### Mean nearest-neighbour distance of SiC (R3m) as a function of pressure

This section describes a search for the pressure that brings the mean nearest-neighbour distance of SiC (R3m) to 1.8411 Å, within a tolerance of 0.0008 Å. All runs used Tersoff in LAMMPS. Only the settings 0, 5, 10 and 20 GPa are accessible in these calculations.

The first run, at 20 GPa, gives 1.8363 Å. Our value is too low. We know that pressure usually brings the atoms closer together, so the next setting to try is 10 GPa, and it yields 1.8369 Å. The last step went in the right direction but not far enough, so the next run goes further, to 5 GPa. It gives 1.8408 Å. This is within the tolerance, so the search is complete.